## Setting the mean nearest-neighbour distance of Ca2SiO4 (Pnma) by biaxial strain in the (010) plane

The goal is the biaxial strain in the (010) plane at which Ca2SiO4 (Pnma) has a mean nearest-neighbour distance of 1.8210 Å, to within 0.0010 Å. Each run uses PET-MAD-S 1.6 in UPET. The available settings are -1.2, 0, +1.2 and +2.4 %. No others can be computed.

We start at 0 % and get 1.8274 Å. The result is too high, and stretching a crystal usually moves its atoms apart. So −1.2 % is the next setting. It yields 1.8209 Å.

The target is 1.8210 Å, and this result lies within the tolerance. We stop here. An interpolation between runs puts exactly 1.8210 Å at about −1.18 %.